### Dependence of the effective hole mass of CS14 (R-3m) on the pressure and search for a target value

For CS14 (R-3m), the pressure is sought at which an effective hole mass of 2.580 mₑ is obtained, with a tolerance of 0.030 mₑ. All runs were carried out with TM in VASP. The structures used here were obtained from a previous relaxation with HSE06+D3. Runs can be carried out at 0, 0.5, 1 and 2 GPa and at no other settings.

The search is started at 0 GPa, which yields 3.304 mₑ. With the first run placed at the extreme setting and its value too high, all remaining candidates lay on one side. Of these, 0.5 GPa was calculated next and yielded 2.837 mₑ.

A linear estimate from the last two runs places the target at about 0.78 GPa. The calculation is therefore performed at 1 GPa, the closest available setting, and yields 2.665 mₑ. The previous step went in the right direction but not far enough. The next calculation is therefore performed further on, at 2 GPa, and gives 2.590 mₑ. The result therefore agrees with the target of 2.580 mₑ within the tolerance, so no further runs were made. In total, four runs were required.